For LaNi5 (P6/mmm), the lattice parameter c depends on share of Ni replaced by Pt. The aim is a value of 3.973 Å, within 0.020 Å. The calculations are done with PBE in GPAW 26.7.0. The settings at which a calculation may be performed are restricted to 0, 20, 60, 80 and 100 %.

The first run is at 80 %. It gives 4.364 Å. The value is above the target. The direction is not yet known. A second run at 60 % gives 4.262 Å.

A linear estimate from the last two runs points to about 3 %. The run at 0 % is the nearest possible. Its value is 3.983 Å. The target is 3.973 Å, and this is within the tolerance. We stop here.